The task is to find which of 11 crystals of space group P-3m1 has a minimum direct gap of 0.9 eV, within 0.1 eV. The minimum direct gap is calculated for one candidate at a time, with LDA in Quantum ESPRESSO. Relaxation of the structures was done first, with r2SCAN. For all candidates, the mean atomic mass is known in advance. The values follow.

```
candidate	mean atomic mass (u)
Zr2TiO6	36.26
MgAl2C2	20.46
LiIrS2	65.82
MgCdSe2	73.66
K2PtC2	59.46
CaMg2Bi2	101.33
CaMg2Sb2	66.44
Sc2Al3InN6	30.81
Pb3Se2S	135.27
Y3Sc2InN6	46.29
TiSiO4	23.32
```

The candidates are crystals of space group P-3m1. For such crystals of space group P-3m1, earlier results link a higher mean atomic mass with a smaller minimum direct gap in most cases. The choice relies on this link.

1. A first calculation for Pb3Se2S gives 0.3 eV.
2. The result is below the target. So a crystal with a lower mean atomic mass comes next: CaMg2Bi2, at 101.33 u. It yields 0.4 eV.
3. The value falls short. A lower mean atomic mass should help. MgCdSe2 has 73.66 u and gives 0.5 eV.
4. Too low. The next pick is K2PtC2, whose mean atomic mass is lower, at 59.46 u. The result is 0.9 eV.

That is the crystal looked for. No further candidates are needed.